Finding the share of Ge replaced by Zr at which Si3Ge3N8 (Pm) reaches a target lattice parameter c

We search for the share of Ge replaced by Zr at which the lattice parameter c of Si3Ge3N8 (Pm) equals 7.865 Å within 0.010 Å, using PBEsol in GPAW. Runs can only be done at 0, 33.3, 66.7 and 100 %. Nothing in between is available.

Starting at 66.7 %, the calculation returns 8.033 Å.

The first value lies above the target. Which way to move is not yet known, so a second run follows at 0 %, with 7.858 Å.

This meets the target: at 0 %, the value is 7.858 Å.